At which biaxial strain in the (001) plane does the minimum direct gap of MgSc4ZnSe8 (F-43m) come to 0.330 eV, within 0.005 eV? To answer this, PBEsol calculations are run in VASP at several settings. The set of settings for which runs can be carried out is fixed to -3, -2, -1 and 0 %.

The search starts at 0 %, where the result is 0.422 eV. With the first run at the edge of the available settings already too high, the search can only continue in one direction. It proceeds to −1 %, where the result is 0.394 eV. The last two results define a straight line that reaches the target at about −3.3 %. Since the closest setting available is −3 %, the next run uses it and gives 0.327 eV. This meets the target: at −3 %, the result is 0.327 eV. In total, three runs were needed.